### Adjusting pressure to reach a set mean nearest-neighbour distance in NbMoN2 (P-6m2)

Runs with PBEsol in VASP were made to find the pressure at which NbMoN2 (P-6m2) had a mean nearest-neighbour distance of 2.166 Å, within 0.001 Å. The workflow allowed runs at 0, 2.5, 5, 7.5 and 10 GPa and at no other settings.

Starting at 0 GPa, the calculated value was 2.174 Å. At this point the result was too high. It is known that pressure usually brings the atoms closer together. The search therefore moved to 5 GPa, which gave 2.164 Å. Since the target fell between the values at 0 GPa and 5 GPa, 2.5 GPa was chosen next. It gave 2.169 Å. Between the neighbouring settings 2.5 GPa and 5 GPa the result crossed the target of 2.166 Å, but neither setting gave a value within the tolerance, so no setting was found. The closest was 5 GPa at 2.164 Å. On a straight line between the two results, the target was reached at about 4.0 GPa.